## Tuning the density of states near the Fermi level of Si5C7 (Cm) by share of Si replaced by Ge

Si5C7 (Cm), density of states near the Fermi level. Want 0.148 states/eV per atom, within 0.004 states/eV per atom. Will scan share of Si replaced by Ge. LDA calculations in VASP 6.6.1. Structures were relaxed beforehand with a different method, r2SCAN. Settings are limited to 0, 40, 60, 80 and 100 %. Other values cannot be run.

At 60 % the value is 0.130 states/eV per atom. Under the target. A second setting is needed, 80 %. Result is 0.147 states/eV per atom. Target met. 80 % gives 0.147 states/eV per atom. Total: two runs.